Selection of a crystal of prescribed longitudinal speed of sound from crystals that contain iron

The target is a longitudinal speed of sound of 5.28 km/s ± 0.05 km/s. Among 9 crystals that contain iron, candidates are calculated one by one using EAM (LAMMPS 22 Jul 2025).

Earlier calculations give the volume per atom of each candidate:

```
candidate,structure,volume per atom (Å³)
Fe2PdPt,C2/m,12.86
Fe4Co2NiPt,C2/m,11.52
FeCo7,Pmm2,11.15
FeNi2Cu,P2/m,11.32
Fe3Ni2Pd,C2/m,12.01
FeNi2Au,Pmma,12.63
FeNiPd,Imm2,12.63
FeCo4Ni,P3m1,11.16
Fe2Ni3Pt3,Pmm2,12.20
```

Among crystals that contain iron, previous calculations indicate that those with a larger volume per atom mostly have a lower longitudinal speed of sound, which is used to select the next candidate.

Starting with Fe4Co2NiPt, the longitudinal speed of sound is 4.45 km/s.

The value falls short of the target. FeCo7, whose volume per atom is smaller at 11.15 Å³, is calculated next. It gives 5.48 km/s.

Linear estimate: volume per atom of about 11.22 Å³. Among the remaining candidates, FeCo4Ni (11.16 Å³) is nearest and yields 5.34 km/s.

Since the result is too high, the next candidate has a larger volume per atom. FeNi2Cu, with 11.32 Å³, gives 5.15 km/s.

The search concludes with a negative result. From the values obtained and the guiding rule, the volume per atom of the sought crystal is bounded by 11.16 Å³ and 11.32 Å³. No untried candidate falls between these bounds. The closest result, 5.34 km/s, was obtained for FeCo4Ni, after four runs in total.